A crystal with a chosen shear modulus among crystals with the rock-salt structure

To find, among 12 crystals with the rock-salt structure, the one with a shear modulus of 169 GPa, within 7 GPa, I calculated the candidates one by one using vdW-DF-cx in SIESTA. Earlier calculations give the mean nearest-neighbour distance for every candidate, and I have collected these in the following table.

| candidate | mean nearest-neighbour distance (Å) |
|---|---|
| LuS | 2.668 |
| NaF | 2.356 |
| MgTe | 2.986 |
| NaBr | 3.000 |
| InAs | 2.854 |
| HfN | 2.260 |
| SnTe | 3.182 |
| CaS | 2.833 |
| BN | 1.752 |
| PbS | 2.981 |
| TiN | 2.113 |
| CdTe | 3.022 |

Among crystals with the rock-salt structure, a larger mean nearest-neighbour distance has mostly gone with a lower shear modulus in earlier results, which helped decide which candidate to try. My first choice was CdTe, and its shear modulus turned out to be 25 GPa. The value fell short, so I went on to NaF, whose mean nearest-neighbour distance of 2.356 Å is smaller. It came out at 30 GPa. Since the result was below the target, I moved to BN, with a smaller mean nearest-neighbour distance of 1.752 Å, and got 343 GPa. A linear estimate from the last two results gives a mean nearest-neighbour distance of roughly 2.088 Å, so I took TiN, the nearest of those left at 2.113 Å, and got 198 GPa. On a straight line through the previous two points the target falls at a mean nearest-neighbour distance of about 2.185 Å. Taking the nearest candidate left, HfN (2.260 Å), gave 159 GPa. After five runs, the search has come up empty. Going by the results so far and the rule we used to pick candidates, the crystal we want should have a mean nearest-neighbour distance between 2.113 Å and 2.260 Å, but none of the untried candidates falls in that range. The closest we got was HfN's, at 159 GPa.